We look for the biaxial strain in its plane that brings the band gap of ZrHfSe4 (single layer) to 0.613 eV, allowing a tolerance of 0.020 eV. The calculations use PBE in FLEUR. Since calculations could be done at 0, +1, +2 and +3 % only, the question must be answered among these values.

We begin at 0 % and obtain 0.503 eV. +1 % comes next, because the first run sat at an extreme of the range and fell short. It gives 0.618 eV. The result is therefore acceptable and no further runs are needed. For the record, interpolating between the runs gives about +0.96 % as the setting for exactly 0.613 eV.